# Solution sheet: biaxial strain in the (0001) plane and the density of states near the Fermi level of WMo3C4 (P6_3/mmc)

The target is a density of states near the Fermi level of 0.310 states/eV per atom for WMo3C4 (P6_3/mmc), within 0.004 states/eV per atom. The setting to vary is the biaxial strain in the (0001) plane. Each run uses r2SCAN in VASP. Runs are possible only at -2.4, -1.2, 0, +1.2 and +2.4 %.

The first run is at +1.2 %. It gives 0.350 states/eV per atom. The value is above the target. The direction is not yet known. A second run at +2.4 % gives 0.377 states/eV per atom. Wrong direction. The next run is at 0 %, on the other side. It gives 0.329 states/eV per atom. From the last two runs, a straight line puts the target at about −1.0 %. The nearest setting is −1.2 %. There we get 0.311 states/eV per atom. This meets the target 0.310 states/eV per atom. No further runs are needed.